The aim is to find, among 9 crystals that contain lutetium, a crystal whose maximum zone-centre phonon frequency without LO shift is 820 cm⁻¹ within 10 cm⁻¹. We calculate one candidate after another, using LDA in the unnamed plane-wave code.

The mean atomic mass of each candidate is already known and is listed below.

| candidate | mean atomic mass (u) |
|---|---|
| LuTaO4 (P-4m2) | 70 |
| La3LuO6 (Cm) | 69 |
| Lu3GaInN5 (R3m) | 78 |
| LuNbSiGeO8 (I-4m2) | 41 |
| LuAl2BiO6 (P4/mmm) | 53 |
| LuTaO4 (Pc) | 70 |
| LuSc2BiO6 (P4/mmm) | 57 |
| LuTi2BiO6 (P4/mmm) | 58 |
| LaLuAl2O6 (P4/mmm) | 46 |

Earlier results for crystals that contain lutetium show that those with a higher mean atomic mass mostly have a lower maximum zone-centre phonon frequency without LO shift, and we use this to guide the choice. LuAl2BiO6 goes first, with a maximum zone-centre phonon frequency without LO shift of 842 cm⁻¹. The result is above the target, so we pick a crystal with a higher mean atomic mass. LuSc2BiO6, at 57 u, gives 823 cm⁻¹. This is the crystal we were looking for, and the search ends here.